The question is which biaxial strain in the (001) plane brings the band gap of NbNO (I4_1md) to 1.67 eV, with a tolerance of 0.01 eV. It is answered with LAK calculations in VASP 6.6.1. All structures had previously been relaxed with PBEsol. Only the following settings can be computed: -1.5, 0, +1.5 and +3 %.

The initial run is at +3 %. It gives 1.46 eV. Starting from an extreme setting gave a value that is too low. That leaves settings on one side only, and the next run, with +1.5 %, gives 1.51 eV.

The last step went the right way but not far enough, so the next run is at -1.5 %. It gives 1.67 eV. The result lies close enough to the target of 1.67 eV, so no further run is needed.